The task: among 13 crystals that contain sulfur, find one with a density of 6.96 g/cm³, give or take 0.20 g/cm³. Each candidate is calculated separately with PET-OMat-S, using UPET.

For every candidate the mean atomic mass is already known. Here it is:

\begin{tabular}{lr}
\hline
candidate & mean atomic mass (u) \\
\hline
Na2GePbS4 (C2/m) & 56.8 \\
MnHgS2 (P-4m2) & 79.9 \\
Al8SiCS2N4 (Amm2) & 23.5 \\
Pb6Te3SeS2 (Pmmm) & 147.4 \\
Mg8Te3SeS4 (P3m1) & 49.0 \\
ZnSnS2 (R-3m) & 62.1 \\
Zn3SeS2 (P-3m1) & 56.5 \\
Al2S3 (R-3c) & 30.0 \\
Zn3Te2S (Cm) & 80.6 \\
Cd5SeS4 (I-4m2) & 76.9 \\
Sn2Pb4TeSeS4 (Amm2) & 116.8 \\
NbGaCS (R3m) & 51.7 \\
MgCd2HgS4 (P3m1) & 72.2 \\
\hline
\end{tabular}

To choose the next candidate, we use a trend from earlier results for crystals that contain sulfur: where the mean atomic mass is higher, the density is mostly higher too.

1. Our first calculation is for Mg8Te3SeS4, and it gives a density of 2.97 g/cm³.
2. Since the result is too low, Pb6Te3SeS2 comes next. Its mean atomic mass of 147.4 u is higher. The calculation gives 7.70 g/cm³.
3. Too high a result points to a lower mean atomic mass, and Zn3Te2S, at 80.6 u, is calculated next, yielding 5.10 g/cm³.
4. From the last two results, a straight line points to a mean atomic mass of about 128.4 u. Among those left, Sn2Pb4TeSeS4 is closest with 116.8 u. The calculation gives 6.59 g/cm³.

At this point the exercise has a clear outcome. Following the rule, the wanted crystal should have a mean atomic mass from 116.8 u to 147.4 u, but no untried candidate lies in that interval. Of the crystals we did compute, Sn2Pb4TeSeS4 came nearest, with 6.59 g/cm³. In all, the search took four runs.